Finding a crystal among crystals that contain tantalum that has the wanted formation energy

Question: which of 15 crystals that contain tantalum reaches a formation energy of -0.5656 eV/atom, to within 0.1000 eV/atom? Candidates are run one after another with r2SCAN in the unnamed plane-wave code. The table below lists the volume per atom of each candidate, as found in earlier calculations.

| candidate | structure | volume per atom (Å³) |
|---|---|---|
| Ta2W3 | R-3m | 16.6 |
| TaAlCoRh | P4mm | 13.5 |
| Ta2AsP | Imm2 | 16.5 |
| TaWN2 | Imm2 | 10.5 |
| Ta2In3 | P4/m | 19.9 |
| TiTaCN | R3m | 10.4 |
| Sr3TaNb2O9 | P-3m1 | 13.2 |
| TiTaGe2 | Pmmm | 16.2 |
| LiTa2CuO6 | R32 | 10.8 |
| Ta5Si3 | P6_3/mcm | 15.9 |
| TaNb2In | P2/m | 19.4 |
| TiTaCo6 | P-6m2 | 11.4 |
| Ta2Ni3 | P4/nmm | 13.4 |
| Ta5Mo | Cmmm | 17.6 |
| Ta8Cr | I4/mmm | 17.3 |

The choice is guided by earlier results for crystals that contain tantalum, where the formation energy is mostly higher when the volume per atom is larger. Starting with TaNb2In, we get 0.1914 eV/atom. Since that is too high, we pick Ta2W3, whose volume per atom is smaller at 16.6 Å³. Its result is -0.1174 eV/atom. Going by a linear estimate through the last two results, the target needs a volume per atom of about 12.5 Å³. Next is Sr3TaNb2O9, closest at 13.2 Å³, which gives -3.1123 eV/atom. A linear estimate from the last two results points to a volume per atom of about 16.1 Å³. The closest remaining candidate is TiTaGe2, at 16.2 Å³, and it gives -0.1679 eV/atom. From the last two results, a straight line suggests a volume per atom of roughly 15.8 Å³. We try Ta5Si3 (15.9 Å³), the nearest remaining, and get -0.5423 eV/atom. That matches the target of -0.5656 eV/atom, so the search ends here.